Calculations with HSE06 in VASP 6.6.1 are used to identify, among 13 films with (110) faces, a crystal with an ionisation energy of 5.788 eV, within 0.200 eV. Candidates are taken one at a time. These calculations used structures relaxed in advance with PBEsol.

Earlier calculations give the following values of band gap for the candidates.

| candidate | crystal structure | film | band gap (eV) |
|---|---|---|---|
| KH(110) | rock salt | 15.9 Å | 3.27 |
| AlP(110) | zinc blende | 7.7 Å | 2.09 |
| Cs2WI2Cl4(110) | – | 7 Å, I at the surface | 0.32 |
| CdTe(110) | zinc blende | 9.3 Å | 2.27 |
| Mg3BrF5(110) | – | 10 Å, Br at the surface | 2.37 |
| InAs(110) | – | 13 Å, As at the surface | 1.21 |
| BeSe(110) | zinc blende | 5.4 Å | 2.65 |
| YScN2(110) | P4/mmm | 7.0 Å | 1.10 |
| CdCN2(110) | I-42d | 10.3 Å | 3.49 |
| InSb(110) | zinc blende | 13.9 Å | 1.21 |
| LiAlH4(110) | P-43m | 11.3 Å | 4.97 |
| ScPdSb(110) | – | 9 Å, Sb at the surface | 0.38 |
| Si2N2O(110) | Cmc2_1 | 9.4 Å | 5.14 |

The choice was guided by a trend found in earlier results for films with (110) faces: where the band gap is larger, the ionisation energy is mostly higher as well.

1. CdCN2(110) is calculated first and gives 6.695 eV.
2. The result lies above the target, so Mg3BrF5(110), whose band gap is smaller at 2.37 eV, is calculated next. It yields 5.638 eV.

This crystal is therefore the one sought.